We look for an ionisation energy of 3.5 eV, within 0.1 eV, among 13 films that contain magnesium. Each candidate is calculated in turn with PBEsol in VASP. The mean nearest-neighbour distance of each candidate is known from earlier calculations:

```
candidate            crystal structure                     film  mean nearest-neighbour distance (Å)
MgCd3Se2S2(010)                     Cm                    8.4 Å                               2.4807
MgZn3CdSe5(11-20)                  R3m                    4.1 Å                               2.4026
MgCdSeS(11-20)                    P3m1                   10.4 Å                               2.4763
MgZn3CdS5(11-20)                   R3m                    5.8 Å                               2.3035
Mg5Zn5Te4Se6(11-20)                  –  10 Å, Te at the surface                               2.4939
MgGeO3(100)                       C2/m                   10.7 Å                               1.8655
MgTe(10-10)                     P6_3mc                    3.9 Å                               2.7134
Sr4MgZnN4(100)                    Cmmm                    5.4 Å                               2.1486
Mg2Pb(111)                antifluorite                    8.0 Å                               2.9021
MgCdAsCl(11-20)                   P3m1                    4.4 Å                               2.4669
MgHg4S5(100)                     I-4m2                    4.1 Å                               2.4400
Mg2Pt3O8(0001)                    R-3m                   14.5 Å                               2.0106
SrMgSe2(110)                    P4/mmm                   14.8 Å                               2.8157
```

In previous results for films that contain magnesium, the ionisation energy is mostly lower when the mean nearest-neighbour distance is larger. That trend guides which candidate to try.

First calculated: MgGeO3(100), giving 6.6 eV. Too high, so a larger mean nearest-neighbour distance is wanted next. SrMgSe2(110), with 2.8157 Å, gives 4.4 eV. Above the target. Next is Mg2Pb(111), with a mean nearest-neighbour distance of 2.9021 Å, which is larger. The calculation gives 3.5 eV. That matches the target 3.5 eV within the tolerance, and the search ends after three runs.